The task is to identify, from 9 crystals that contain silicon, a crystal whose band gap equals 6.194 eV within 0.200 eV. I proceed candidate by candidate, calculating the band gap with RPBE in GPAW 26.7.0. The atomic positions and cell shapes are those obtained by an earlier relaxation with PBEsol. The following table shows the mean atomic mass for each candidate, known in advance.

| candidate | mean atomic mass (u) |
|---|---|
| TiSi3O8 (P3m1) | 21.7 |
| Mn2CoNiSi2 (P-3m1) | 47.3 |
| Si3SnO8 (P2/m) | 27.6 |
| NiPdSiGe (P4mm) | 66.5 |
| NiSi (Pnma) | 43.4 |
| MgSiO3 (R-3) | 20.1 |
| CoSi (P6_3/mmc) | 43.5 |
| Hf3Si3N8 (R3) | 52.3 |
| Mg2SiSnO6 (R3) | 29.1 |

To choose among the candidates, I rely on a trend seen in earlier results for crystals that contain silicon: where the mean atomic mass is higher, the band gap is mostly smaller.

1. For NiSi, the first candidate, I obtain 0.000 eV.
2. Too low. The next choice is therefore TiSi3O8, with a lower mean atomic mass of 21.7 u. Its result is 4.327 eV.
3. This is too low, so I turned to a crystal with a lower mean atomic mass: MgSiO3, whose mean atomic mass is 20.1 u. It gives 6.267 eV.

That matches the target of 6.194 eV, and the search among the crystals is complete.